Calculations with LDA in GPAW 26.7.0 are used to search 16 crystals of three elements for one with an effective electron mass of 0.37 mₑ, within 0.02 mₑ. Only one candidate is calculated at a time. Before the values were computed, the structures were relaxed with r2SCAN. For each candidate, the band gap has been calculated previously. These values are collected in the table.

```
candidate  structure  band gap (eV)
AlGa4As5         R3m           0.48
ZnBeTe2       Pmc2_1           1.78
Ga4As3P         Amm2           0.58
YAlAs2          P3m1           0.74
PbHCl         P4/nmm           1.49
Zn3Te2Se        Imm2           0.83
ZnSiAs2        I-42d           0.97
B2PN           P-4m2           1.13
HfZnN2          R-3m           1.50
PbClF         P4/nmm           3.16
Si4GeC5         P3m1           1.64
AlGa5N6           R3           2.41
MnCdTe2           Cm           0.91
Ga2CdSe4         I-4           1.27
TiSiO4        I4_1md           1.48
Ga2CdS4         Ama2           0.82
```

Earlier results for crystals of three elements show a tendency for a larger band gap to go with a larger effective electron mass, and this tendency guides the search. The first candidate chosen is Ga2CdSe4. Its effective electron mass is calculated as 0.13 mₑ. This is too low, so a crystal with a larger band gap is taken next: Si4GeC5, whose band gap is 1.64 eV. It gives 0.36 mₑ. The crystal sought has thus been found, after two runs.